### Search among crystals of space group Pmc2_1 that contain nitrogen for a target effective hole mass

Here, 9 crystals of space group Pmc2_1 that contain nitrogen are candidates, and the task is to find one whose effective hole mass is 0.46 mₑ, within 0.04 mₑ. Effective hole mass is calculated for each in turn with PBEsol in VASP.

Earlier calculations give the minimum direct gap for each candidate, as listed below.

| candidate | minimum direct gap (eV) |
|---|---|
| B2PN | 0.841 |
| InAlN2 | 1.336 |
| ZnAlNO | 2.318 |
| YGaN2 | 1.296 |
| Al2PN | 0.622 |
| GaAlN2 | 2.985 |
| ScGaN2 | 2.526 |
| MgAlNO | 3.145 |
| AlCdNO | 1.477 |

Guiding the choice here is a trend from earlier results for crystals of space group Pmc2_1 that contain nitrogen, in which a larger minimum direct gap mostly comes with a larger effective hole mass. For the first candidate, GaAlN2, the result is 0.60 mₑ. Since the result is too high, ScGaN2 is chosen for its smaller minimum direct gap (2.526 eV). It gives 3.76 mₑ. ScGaN2 moved the result away from the target. Minimum direct gap is evidently not the only factor, and the search continues. Al2PN follows, as its minimum direct gap of 0.622 eV is smaller and the last result was too high. The result is 0.44 mₑ. That value lies within the tolerance, and the search among crystals ends here after three runs.